**Matching a target maximum atomic spin moment across single layers that contain tellurium**

We search 8 single layers that contain tellurium for one with a maximum atomic spin moment of 2.958 μB, within 0.080 μB, and calculate each candidate in turn with PBEsol in SIESTA 5.4.2. The table below lists the mean nearest-neighbour distance of each candidate from earlier calculations.

```
candidate    mean nearest-neighbour distance (Å)
VAlTe2Se2                                  2.566
FeTe                                       2.557
Ta2V2TeSe7                                 2.549
CrSnTe3                                    2.764
Ta2NbVTeSe7                                2.576
CrTe2                                      2.692
Cr2GeSnTe6                                 2.685
MnTe                                       2.567
```

The choice of candidates follows earlier results for single layers that contain tellurium, in which those with a larger mean nearest-neighbour distance mostly show a larger maximum atomic spin moment.

1. For FeTe, the first candidate, we get 2.304 μB.
2. The value falls short, and Ta2NbVTeSe7 (mean nearest-neighbour distance 2.576 Å, which is larger) comes next, giving 1.549 μB.
3. Ta2NbVTeSe7 moves the result away from the target, which shows the limits of the mean nearest-neighbour distance as a guide. Since the value is too low, we try CrTe2, which has a larger mean nearest-neighbour distance (2.692 Å). It gives 2.912 μB.

This crystal matches the target of 2.958 μB, and the search ends.